Which pressure brings the band gap of MgZnO2 (P3m1) to 3.661 eV, within 0.010 eV, was established by successive HSE06@PBE calculations with GPAW. Before the calculations, the structures were relaxed with PBEsol. Calculations are available only at 0, 2.5, 5 and 10 GPa, so the search is confined to these settings.

At 0 GPa, the initial run yields 3.588 eV. With the first run placed at one end of the range of settings and its result too low, the remaining candidates all lay on one side, and the following run, at 2.5 GPa, gave 3.656 eV. This is close enough to the target of 3.661 eV, and the search ended after two runs.